The aim is the pressure at which AlP (zinc blende) has a lattice parameter a of 5.5242 Å, to within 0.0020 Å. Calculations use GFN1-xTB in tblite 0.8.0. The available settings are 0, 0.5, 1 and 1.5 GPa. No other setting can be run.

The first run, at 0 GPa, gives 5.5616 Å. It is known that pressure usually shortens the lattice parameters. Because the current value is too high, the next run used 1 GPa and obtained 5.5353 Å. By a straight line through the last two runs, the target lies at about 1.42 GPa. Taking the nearest setting, 1.5 GPa, the result is 5.5232 Å. This is within the tolerance. The search is complete after three runs.